For Mg2NF (I4_1/amd) I looked for the biaxial strain in the (110) plane that gives a basal-plane lattice thermal conductivity at 300 K of 15.6 W/(m K), accepting a deviation of up to 0.2 W/(m K). The calculations were done with PBEsol in VASP 6.6.1. I can run the calculation at -2, -1, 0, +1 and +2 % and at no other setting.

At +2 % the result is 14.0 W/(m K).

I began at one end of the available settings. The value was too low, so the only settings left to try were on one side, and I continued with +1 %. It gave 15.7 W/(m K).

The result is within tolerance of the target, so no further runs are needed. Total: two runs.

If I interpolate between the runs, 15.6 W/(m K) itself would fall at about +1.06 %.